Target: a minimum direct gap of 1.6 eV, within 0.1 eV. Candidates: 10 crystals that contain sulfur. Each is calculated in turn with PBEsol in Quantum ESPRESSO. For each candidate, the formation energy was calculated earlier. The table below collects these values.

| candidate | formation energy (eV/atom) |
|---|---|
| Cd5TeSe2S2 (I-4m2) | -0.53 |
| Zn2CdS3 (I-4m2) | -0.74 |
| ZnCd2HgS4 (P-4m2) | -0.55 |
| Mg5Te4S (R3m) | -0.90 |
| ZnSO4 (F-43m) | -1.43 |
| Rb2S (P6_3/mmc) | -0.98 |
| Cd3PbS4 (R3m) | -0.53 |
| Mg3SeS2 (P-6m2) | -1.33 |
| Zn7Se6S (Imm2) | -0.68 |
| Cd2SeSO8 (Amm2) | -1.18 |

The choice of candidates relies on earlier results for crystals that contain sulfur. There, the minimum direct gap mostly falls as the formation energy rises. Those with a higher formation energy mostly have a smaller minimum direct gap.

The first calculation is for Mg5Te4S. The result is 1.8 eV. Since the value is too high, Zn2CdS3 follows. Its formation energy of -0.74 eV/atom is higher. The calculation gives 1.5 eV. The condition is fulfilled by this crystal. No further candidates are examined.